The task is to find, among 16 crystals that contain silver, a crystal with an elastic constant C33 of 91.7 GPa, to within 4.0 GPa, calculating one candidate at a time with PET-OMAD-S in UPET.

From earlier calculations we already know the volume per atom of each candidate, which is listed here:

```
candidate    structure  volume per atom (Å³)
NaAg4Sb2          R-3m                  21.9
MgAg              R-3m                  18.1
CuAgHgSnS4         I-4                  22.3
AlAgTe2          I-42d                  30.0
CuAg              R-3m                  14.2
Ag2SnPbTe4         I-4                  35.7
TlAgSe2          I-42d                  28.4
BaNbAg2Sb4        P4mm                  24.7
In3AgAs2Se2      P-4m2                  27.8
SrAgGe3           I4mm                  21.4
CuAg3Au2Sn6        R-3                  21.9
Rb3Ag3Bi2        P-6m2                  34.0
AlCuAg2         P4/mmm                  14.8
GaCuAg            I4mm                  14.4
SrGa2Ag3        P6/mmm                  20.1
InAg9AuSn         P4mm                  17.5
```

Among earlier results for crystals that contain silver, those with a larger volume per atom mostly have a lower elastic constant C33, so that is what guides the choice here.

The first candidate is MgAg, with an elastic constant C33 of 144.5 GPa. The result is too high, so a crystal with a larger volume per atom comes next: BaNbAg2Sb4, with a volume per atom of 24.7 Å³. It gives 71.7 GPa. The linear estimate from the last two results is a volume per atom of about 22.9 Å³. Of those left, CuAgHgSnS4 is nearest, with 22.3 Å³, and it comes out at 74.7 GPa. Since that is too low, SrGa2Ag3, with a smaller volume per atom of 20.1 Å³, is next. Result: 122.7 GPa. A straight line through the last two results puts the target at a volume per atom of about 21.5 Å³. Among the candidates left, SrAgGe3 comes nearest with 21.4 Å³, and it gives 90.9 GPa. The result for SrAgGe3 is 90.9 GPa, close enough to 91.7 GPa, and that took five runs in total.